# Target elastic constant C44 within crystals that contain molybdenum

Calculations with PET-OMat-S in UPET 0.3.1, one candidate at a time, look for an elastic constant C44 of 89 GPa within 6 GPa among 10 crystals that contain molybdenum.

Below are the formation energies of all candidates, as calculated earlier.

| candidate | structure | formation energy (eV/atom) |
|---|---|---|
| Rh2WMo | P4/mmm | -0.1722 |
| CoAgMo6 | Pm-3 | 0.2555 |
| ZrMoCN | P3m1 | -0.7458 |
| Hf3Mo2N5 | R-3m | -1.1858 |
| CrMoN2 | P6_3/mmc | -0.4985 |
| TiTaW5Mo | R3m | -0.0674 |
| V5MoN6 | P-6m2 | -1.1021 |
| TaPt2Mo5 | P-4m2 | -0.1872 |
| InMo7 | Im-3m | 0.2228 |
| TaCrMo4N6 | P3m1 | -0.5661 |

Among crystals that contain molybdenum, those with a higher formation energy have mostly had a lower elastic constant C44 in earlier results, which guides the search.

The first candidate, TaCrMo4N6, gives 255 GPa.

The value is above the target, so the next candidate has a higher formation energy. This is CoAgMo6 (0.2555 eV/atom), which gives 47 GPa.

Linear estimate: formation energy of about 0.0896 eV/atom. Closest remaining candidate InMo7 (0.2228 eV/atom) gives 92 GPa.

Match found after three runs: this crystal meets 89 GPa within tolerance.